Among 15 crystals of three elements, which one reaches a band gap of 1.70 eV, within 0.20 eV? We calculate the band gap with PBEsol0 in the unnamed code, candidate by candidate. The atomic positions and cells had already been relaxed with PBEsol.

The candidates and their known mean atomic mass:

| candidate | structure | mean atomic mass (u) |
|---|---|---|
| TaVO5 | Cm | 44.6 |
| V2NiO6 | P-1 | 28.5 |
| Si3GeO8 | P3m1 | 23.7 |
| SiGeO4 | P6_3mc | 27.5 |
| AlGa5N6 | R3 | 38.3 |
| NbInO4 | I-4m2 | 45.3 |
| K4PdPt | R-3m | 76.3 |
| Mg3CdTe4 | P-4m2 | 87.0 |
| Mg3ZnO4 | P4/mmm | 25.3 |
| Pb3Te2S | I4/mmm | 151.5 |
| Bi2SeO2 | I4/mmm | 105.8 |
| AlCuS2 | I-42d | 38.7 |
| YAlN2 | P4/mmm | 36.0 |
| Sc2SeO2 | I4/mmm | 40.2 |
| NbGaO4 | I-4m2 | 37.8 |

We know something from earlier results. In crystals of three elements, the band gap is mostly smaller when the mean atomic mass is higher. The search uses this.

The search begins with V2NiO6, which gives 3.51 eV. The last result is too high. So the next candidate has a higher mean atomic mass: K4PdPt, at 76.3 u. It gives 1.58 eV. This is the crystal we were looking for. Its result matches the target, 1.70 eV.